Adjusting the minimum direct gap of In2AsP (P-4m2) by shear strain between [110] and [001]

Using mBJ in VASP, we look for the shear strain between [110] and [001] at which In2AsP (P-4m2) reaches a minimum direct gap of 1.028 eV, allowing a deviation of 0.007 eV. These calculations start from structures relaxed with PBEsol, not with the method used for the properties themselves. Runs exist for 0, +1.2, +2.4 and +3.6 % and for no other settings, so the question has to be answered on this grid.

A first calculation at 0 % yields 1.102 eV.
Since the first run, made at the end of the range, gave a value that was too high, every setting that could lower it lies on the same side. We take +2.4 % next and find 1.026 eV.
Since this lies within the tolerance, no further runs are needed. In total the search took two runs.
An interpolation between the runs suggests that the value would be exactly 1.028 eV at about +2.34 %.